A crystal with a set volume per atom among crystals of space group Pmmm

Goal: among 9 crystals of space group Pmmm, one with a volume per atom of 14.83 Å³, within 0.10 Å³. Candidates run one by one with HSE06 in the unnamed plane-wave code.

Candidates and their known mean atomic mass:

| candidate | mean atomic mass (u) |
|---|---|
| NiCu2Pd3Sn2 | 92.81 |
| AlNiCuIr | 85.36 |
| NiAgPd4Sn2 | 103.71 |
| BaSrCuO3 | 56.08 |
| Pb6Te3SeS2 | 147.42 |
| Ta3MoC4 | 85.86 |
| NiAuPd4Sn2 | 114.85 |
| NiCuPd4Sn2 | 98.17 |
| Cu2AuPd6Sn3 | 109.89 |

Earlier results for crystals of space group Pmmm show that those with a higher mean atomic mass mostly have a larger volume per atom. This guides the choice. Run 1 is Cu2AuPd6Sn3, with volume per atom at 15.89 Å³. This is too high, so a crystal with a lower mean atomic mass is taken next: NiAgPd4Sn2, whose mean atomic mass is 103.71 u. It gives 15.83 Å³. The result is too high, so NiCu2Pd3Sn2 follows, its mean atomic mass lower at 92.81 u. Result 14.89 Å³. Done: NiCu2Pd3Sn2 gives 14.89 Å³, in three runs.